At which biaxial strain in the (111) plane does the in-plane stress of Mg2AgAu (Heusler) reach −3.44 GPa, to within 0.60 GPa? Calculations with LDA in Quantum ESPRESSO 7.5 answer this. No setting other than -3, -1.5, +1.5 and +3 % can be run.

At −3 %, the first calculation gives −6.65 GPa.

So far the result is too low. It is known that more stretching needs more tensile stress. The search therefore moves to −1.5 %, which gives −3.15 GPa.

The result is within the tolerance. The search is complete after two runs.